**Adjustment of biaxial strain in the (001) plane for a prescribed density of PbSe (rock salt)**

For PbSe (rock salt), the biaxial strain in the (001) plane is to be found at which the density equals 8.014 g/cm³ to within 0.020 g/cm³. The question is answered by calculations with PBEsol, using VASP. No settings other than 0, +0.75, +1.5 and +2.25 % were considered in the calculations.

A first run is made at 0 %. It gives 8.359 g/cm³.

The next run used +0.75 %, which gave 8.246 g/cm³. This setting was chosen on the side indicated by physics, since stretching a crystal usually lowers its density and the preceding value was too high.

By a linear estimate from the last two runs, the target lies at about +2.29 %. The run is made at the nearest available setting, +2.25 %, and gives 8.026 g/cm³.

The target 8.014 g/cm³ is thereby reached within the tolerance, and no further runs were made.